Here we search among 11 crystals that contain tin for a crystal with a density of states near the Fermi level of 0.51 states/eV per atom, give or take 0.01 states/eV per atom. Each candidate is calculated separately with r2SCAN+rVV10 in VASP. Before these calculations, the crystal structures had already been relaxed with a different method, rVV10. Before calculating anything, we collect the known mean atomic mass of every candidate in a table.

| candidate | structure | mean atomic mass (u) |
|---|---|---|
| VSnS4 | C2/m | 50 |
| SiSnTe | P4/nmm | 91 |
| SnPbTeSe2 | R3m | 122 |
| SiSn4C3 | Pmm2 | 67 |
| SnC | P3m1 | 65 |
| SnTeSe | P-3m1 | 108 |
| CdGe2SnO5 | P3m1 | 51 |
| Si3SnPbC3 | P3m1 | 56 |
| NbSnTe4 | P3m1 | 120 |
| Sn2TeSe2S | P3m1 | 93 |
| Si3Ge2SnC2 | P3m1 | 47 |

We can let earlier results guide the search. Among crystals that contain tin, those with a higher mean atomic mass have mostly also shown a higher density of states near the Fermi level.

A first calculation for CdGe2SnO5 gives 0.08 states/eV per atom.

That falls short of the target, so we move to a higher mean atomic mass and calculate NbSnTe4 (120 u). The result is 0.75 states/eV per atom.

A linear estimate from the last two results gives a mean atomic mass of about 95 u. The closest remaining candidate is Sn2TeSe2S, at 93 u. The result is 0.52 states/eV per atom.

Since this result falls within the tolerance, we have found the crystal that matches 0.51 states/eV per atom, after three runs.